Finding the biaxial strain in the (10-10) plane that gives CdHgS2 (P3m1) a chosen volume per atom

At which biaxial strain in the (10-10) plane does the volume per atom of CdHgS2 (P3m1) come to 26.50 Å³, within 0.05 Å³? The following runs with PBE in GPAW settle this. Only the settings -3.6, -2.4, -1.2 and 0 % can be used for runs.

The first run, at -3.6 %, gives 25.59 Å³. So far the result is too low, and stretching a crystal usually gives it more volume. The search therefore moves to -1.2 %, on the side that corrects this, and obtains 26.20 Å³. Drawing a straight line through the last two results, we expect the target near 0.0 %. We run the closest available setting, 0 %, and get 26.50 Å³. The result is within the tolerance, which ends the search.